Which of 10 crystals of three elements has a band gap of 7.9 eV, within 0.3 eV? I calculate the band gap with r2SCAN in VASP, one candidate at a time. Before these calculations, the structures were relaxed with PBEsol.

The table gives the known mean atomic mass of each candidate.

```
candidate,structure,mean atomic mass (u)
NaMgF3,Pnma,20.86
Ga2HgSe2,C2/m,99.60
FeCo2Ni,P-6m2,58.10
MgSiO3,R-3,20.08
BaHfS3,cubic perovskite,82.40
BaSnO3,I4/mcm,60.81
Ba2PtH6,Cmce,52.87
Ni3Pt3Pb2,P-4m2,146.96
Pt2SiSn,Pmn2_1,134.24
HfGeO4,P-4m2,52.52
```

Earlier results for crystals of three elements show that those with a higher mean atomic mass mostly have a smaller band gap. I used this to choose among the candidates.

The first candidate is Pt2SiSn, with a band gap of 0.0 eV. The last result falls short, so I turn to NaMgF3, whose mean atomic mass of 20.86 u is lower. This gives 7.9 eV. With this result, the search is complete. This is the crystal I was after.